I want to find, among 9 crystals of space group I4_1/a that contain oxygen, one with a minimum direct gap of 1.722 eV within 0.100 eV. Each candidate is calculated separately with PBE in VASP. Before these calculations, I relaxed the crystal structures with r2SCAN. The mean atomic mass of each candidate is already known and listed below.

| candidate | mean atomic mass (u) |
|---|---|
| SrWO4 | 56 |
| CaWO4 | 48 |
| SrAu2O4 | 78 |
| CaAu2O4 | 71 |
| WPbO4 | 76 |
| LuVO4 | 48 |
| BaWO4 | 64 |
| BaAu2O4 | 85 |
| Au2PbO4 | 95 |

Earlier results for crystals of space group I4_1/a that contain oxygen show that those with a higher mean atomic mass mostly have a smaller minimum direct gap. I use this to choose the next candidate. For SrWO4, my first candidate, I obtain 4.366 eV. The result is above the target. Next I try BaAu2O4, whose mean atomic mass is higher (85 u), and obtain 1.578 eV. Too low. I move to a lower mean atomic mass and choose SrAu2O4 (78 u), which gives 1.637 eV. With this I have found the crystal for the target of 1.722 eV after three runs.